For Cd2SeSO8 (Amm2), I look for the biaxial strain in the (001) plane at which the density comes to 4.482 g/cm³, within 0.007 g/cm³, using PBE in VASP 6.6.1. I can run the calculations at -1.6, -0.8, 0, +0.8 and +1.6 % and at no other settings.

The first result, at +0.8 %, is 4.379 g/cm³. The value so far is too low. Since stretching a crystal usually lowers its density, I move to 0 %, which gives 4.415 g/cm³.

A straight line through the last two runs reaches the target at about -1.49 %. The nearest setting available is -1.6 %, and it gives 4.486 g/cm³. That result is close enough to 4.482 g/cm³, and the search ends after three runs.